# Controlling the lattice parameter a of CoRuSi4 (R-3m) with the pressure

For CoRuSi4 (R-3m), we look for the pressure that brings the lattice parameter a to 3.788 Å, allowing a tolerance of 0.005 Å. Each run is a PBE calculation in SIESTA. Keep in mind that runs are possible at 0, 4, 8 and 16 GPa and at no other settings.

At 0 GPa, the first calculation yields 3.822 Å. The result is too high. Physics helps with the next choice here: pressure usually shortens the lattice parameters. Following this, we move to 4 GPa, which gives 3.791 Å. That lies close enough to the target of 3.788 Å, and the search is complete after two runs.